The task: find the biaxial strain in the (001) plane that gives Li2AlGaO4 (Pc) a band gap of 3.99 eV, within 0.01 eV. We use PBE in SIESTA. Before these calculations, the crystal structures were relaxed with PBEsol. The available runs use 0, +1, +2 and +3 %, and nothing lies in between.

A first run at +1 % returns 4.12 eV.

We need a second point, because the value is too high and one run does not show the way. At +3 % we get 3.99 eV. This meets the target: at +3 %, the value is 3.99 eV. In total, the search needs two runs.